# Among crystals of space group I-4: a crystal with a specified band gap

Among 10 crystals of space group I-4, the task is to find a crystal whose band gap is 1.688 eV to within 0.200 eV. The band gap is calculated with TPSS, in VASP, candidate by candidate. The candidates are listed below with their mean atomic mass, which is already known.

| candidate | mean atomic mass (u) |
|---|---|
| Al5BiP4 | 46.8 |
| MgSO4 | 20.1 |
| InPS4 | 45.7 |
| BiAsO4 | 58.0 |
| Al5AsP4 | 33.4 |
| BeSO4 | 17.5 |
| ScPS4 | 34.0 |
| AlPS4 | 31.0 |
| BeCdSnPbAs4 | 93.4 |
| Al5SbP4 | 38.1 |

Among crystals of space group I-4, a higher mean atomic mass has mostly gone with a smaller band gap in earlier results. The choice follows this.

1. The first candidate is Al5SbP4, with a band gap of 1.477 eV.
2. That is too low. The next candidate has a lower mean atomic mass: ScPS4 (34.0 u), which gives 1.644 eV.

The search ends with this crystal, which meets the target after two runs.